### Pressure required for a target lattice parameter b in GaB3N4 (Imm2)

The question addressed is at which pressure the lattice parameter b of GaB3N4 (Imm2) comes to 11.731 Å, within 0.080 Å. It is answered with r2SCAN+D4 calculations in VASP 6.6.1. The available settings are limited to 0, 2, 4, 6 and 8 GPa.

A value of 13.331 Å results from the initial run at 0 GPa. Because pressure usually shortens the lattice parameters, and the value so far is too high, the search was moved to 2 GPa. A value of 12.717 Å was found. A straight line through the last two runs reaches the target at about 5.2 GPa. The nearest available setting, 6 GPa, gives 12.031 Å. By linear estimate, the target should be reached at about 7.7 GPa. The next run is therefore made at 8 GPa, which gives 11.775 Å. The target of 11.731 Å is thereby met within the tolerance. No further runs are needed.

The runs are summarized in the following table in order of execution.

| pressure (GPa) | b (Å) |
|---|---|
| 0 | 13.331 |
| 2 | 12.717 |
| 6 | 12.031 |
| 8 | 11.775 |